### Longitudinal speed of sound among crystals that contain carbon

This section looks for a longitudinal speed of sound of 8.012 km/s, to within 0.200 km/s, among 13 crystals that contain carbon. The longitudinal speed of sound of each candidate is computed separately with PET-OMAD-S in UPET.

The following table gives each candidate with its mean nearest-neighbour distance, taken from earlier calculations.

| candidate | mean nearest-neighbour distance (Å) |
|---|---|
| SiSnPbC (Pm) | 2.3515 |
| TaSi3Ge3C (P3m1) | 2.2235 |
| V4AsPC2 (P-6m2) | 2.1497 |
| Hf3Nb2CN4 (R-3m) | 2.2122 |
| ZrNb3C4 (Pm-3m) | 2.2502 |
| Ti2MoCN2 (Imm2) | 2.0916 |
| Cd2AgCCl (Imma) | 2.4080 |
| ZrSiC2 (P3m1) | 1.9877 |
| Hf8C3N3 (C2/m) | 2.2289 |
| MoSi3C4 (P3m1) | 1.8995 |
| Be2C (antifluorite) | 1.8684 |
| GeSn2C (P3m1) | 2.3206 |
| Nb2AsC (P6_3/mmc) | 2.3248 |

Earlier results for crystals that contain carbon show that those with a larger mean nearest-neighbour distance mostly have a lower longitudinal speed of sound. This trend guides the choice of candidates.

1. For the first candidate, Cd2AgCCl, the longitudinal speed of sound comes out as 4.089 km/s.
2. This is too low, so a crystal with a smaller mean nearest-neighbour distance is next: V4AsPC2, with a mean nearest-neighbour distance of 2.1497 Å. It gives 7.901 km/s.

This crystal meets the target of 8.012 km/s within the tolerance, and the search stops.